The aim was to find the biaxial strain in the (001) plane at which the volume per atom of ZrHf3Ti2N6 (C2/m) reached 10.817 Å³, within 0.020 Å³. This was determined by calculations with r2SCAN in the unnamed plane-wave code. Only the settings -1.6, -0.8, 0, +0.8 and +1.6 % were open to calculation.

At 0 %, the starting point, the result was 11.048 Å³. -0.8 % was tried next and gave 10.937 Å³. It had been chosen because the value was too high and because stretching a crystal usually gives it more volume.

A straight line through the last two runs reached the target at about -1.66 %. The nearest available setting, -1.6 %, gave 10.826 Å³. This met the tolerance, and the search stopped after three runs.